Find which of 9 crystals that contain oxygen has a refractive index within 0.01 of 2.05. Each candidate is calculated in turn, using r2SCAN in the unnamed plane-wave code.

Earlier calculations give the band gap of each candidate, listed below.

| candidate | band gap (eV) |
|---|---|
| ZnAlNO (Pmc2_1) | 2.48 |
| TiGe3N4O2 (P1) | 3.30 |
| Ba2LuSbO6 (Fm-3m) | 4.40 |
| Nb2O5 (Pbam) | 3.04 |
| LuYSc2O6 (Imm2) | 4.02 |
| CsTlO (C2/m) | 1.79 |
| In2O3 (Pbcn) | 1.58 |
| SrAs2O6 (P-31m) | 4.40 |
| Zr2N2O (I4/mmm) | 2.04 |

Earlier results for crystals that contain oxygen show that those with a larger band gap mostly have a lower refractive index. This guides the choice.

We begin with In2O3, which gives 2.16. Above target, so the next candidate has a larger band gap. This is ZnAlNO, at 2.48 eV, giving 2.04. We have found the crystal matching 2.05, after two runs.